This section searches 17 crystals of space group P3m1 for one with a mean nearest-neighbour distance of 2.5200 Å, within 0.0300 Å, calculating one candidate at a time with rev-vdW-DF2 in VASP 6.6.1. For each candidate, the table gives the known mean atomic mass.

<table>
<tr><th>candidate</th><th>mean atomic mass (u)</th></tr>
<tr><td>Si7GeC4</td><td>26.44</td></tr>
<tr><td>HfVSnSe6</td><td>91.33</td></tr>
<tr><td>Ti2Te3Se</td><td>92.92</td></tr>
<tr><td>Nb4Te5Se3</td><td>103.88</td></tr>
<tr><td>WSiC2</td><td>58.99</td></tr>
<tr><td>Si3Ge2Sn3C4</td><td>52.81</td></tr>
<tr><td>GeBiSb3Te7</td><td>128.34</td></tr>
<tr><td>VW3SeS7</td><td>75.49</td></tr>
<tr><td>Hf2TeS3</td><td>96.79</td></tr>
<tr><td>WTeSe</td><td>130.14</td></tr>
<tr><td>TaMo3Te5Se3</td><td>111.98</td></tr>
<tr><td>W2TeSe2S</td><td>114.21</td></tr>
<tr><td>HfC</td><td>95.25</td></tr>
<tr><td>Zr2Mo2Te5Se3</td><td>104.11</td></tr>
<tr><td>TaSi5Ge3C3</td><td>47.94</td></tr>
<tr><td>Zn2PbTe3</td><td>120.13</td></tr>
<tr><td>Ga8Te3Se5</td><td>83.46</td></tr>
</table>

Guiding the choice is a trend seen in earlier results for crystals of space group P3m1: a higher mean atomic mass mostly goes with a larger mean nearest-neighbour distance.

For TaSi5Ge3C3, the first candidate, the result is 2.1573 Å. For Ga8Te3Se5, chosen for its higher mean atomic mass of 83.46 u after a result that was too low, the calculation gives 2.5094 Å. Since the result falls within the tolerance of the target, this crystal is the answer and the search ends.